## Finding the biaxial strain in the (11-20) plane that gives BiFeO3 (R3c) the wanted density

Here we search for the biaxial strain in the (11-20) plane at which the density of BiFeO3 (R3c) equals 8.14 g/cm³ to within 0.02 g/cm³, using SevenNet-l3i5 in SevenNet 0.13.0. We can only run the calculation at -2, -1, 0, +1 and +2 %.

We start at -2 %, which gives 8.25 g/cm³. With the value too high at this point, the physics helps: stretching a crystal usually lowers its density. Following that, the next setting is -1 %, which gave 8.13 g/cm³. This is close enough to the target of 8.14 g/cm³, and the search ends after two runs.